We searched among 11 crystals that contain nickel for one with a mean nearest-neighbour distance of 2.44 Å, within 0.02 Å, calculating the mean nearest-neighbour distance of one candidate at a time with PBE in the unnamed plane-wave code. For every candidate, the mean atomic mass had been known beforehand. The table below gave it.

| candidate | structure | mean atomic mass (u) |
|---|---|---|
| LaGaNi2Si | I4mm | 70.82 |
| NiCu6Pt | Fm-3m | 79.38 |
| FeCo3Ni2P4 | Pm | 47.39 |
| Ta6FeNi | Pm-3 | 150.03 |
| FeCoNi2 | F-43m | 58.04 |
| In2NiCuAg4 | Pmm2 | 97.92 |
| InNi2As | Pmn2_1 | 76.78 |
| CoNi2Pt | C2/m | 92.85 |
| FeNi3PtRu3 | P-4m2 | 91.28 |
| NiAgO2 | Cmcm | 49.64 |
| InNiCuAg | P4/mmm | 86.23 |

The choice was guided by earlier results for crystals that contain nickel: among them, a higher mean atomic mass mostly came with a larger mean nearest-neighbour distance.

The first candidate was InNiCuAg, whose mean nearest-neighbour distance came out as 2.72 Å. Since the last result was too high, a candidate with a lower mean atomic mass was taken. For NiAgO2 (49.64 u), 1.99 Å was obtained. A straight line through the last two results put the target at a mean atomic mass of about 72.20 u. Of the remaining candidates, LaGaNi2Si came nearest, at 70.82 u, and gave 2.51 Å. The last value exceeded the target, so FeCoNi2, with its lower mean atomic mass of 58.04 u, was calculated next, giving 2.44 Å. This crystal met the target within the tolerance, and the search ended after four runs.